## Finding a crystal with a set surface energy among films with (111) faces that contain palladium

We are looking among 9 films with (111) faces that contain palladium for one with a surface energy of 1.714 J/m², to within 0.040 J/m². Each candidate is calculated separately with MACE-MPA-0 in MACE. Before starting, it helps to have the mean nearest-neighbour distance of each candidate at hand. These values come from earlier calculations:

\begin{tabular}{lrrr}
\hline
candidate & crystal structure & film & mean nearest-neighbour distance (Å) \\
\hline
Fe3Pd(111) & Cu3Au type & 8.6 Å & 2.5637 \\
Pd(111) & fcc & 4.5 Å & 2.7998 \\
FePd3(111) & Cu3Au type & 11.2 Å & 2.7100 \\
TiPd3(111) & Cu3Au type & 6.7 Å & 2.7269 \\
PdRu3(111) & Cu3Au type & 17.5 Å & 2.6485 \\
PdTe2(111) & Pa-3 & 11.4 Å & 2.6962 \\
Ni3Pd(111) & Cu3Au type & 8.4 Å & 2.5087 \\
Ag3Pd(111) & Cu3Au type & 9.4 Å & 2.8598 \\
PdPt3(111) & Cu3Au type & 6.9 Å & 2.7958 \\
\hline
\end{tabular}

For films with (111) faces that contain palladium, earlier results show a surface energy that is mostly lower where the mean nearest-neighbour distance is larger. We let this guide which candidate to try.

We start with Ni3Pd(111), which gives 1.880 J/m². That is too high, so next we take a crystal with a larger mean nearest-neighbour distance: Fe3Pd(111), whose mean nearest-neighbour distance is 2.5637 Å. It gives 1.718 J/m². This is within the tolerance, so the search ends with this crystal after two runs.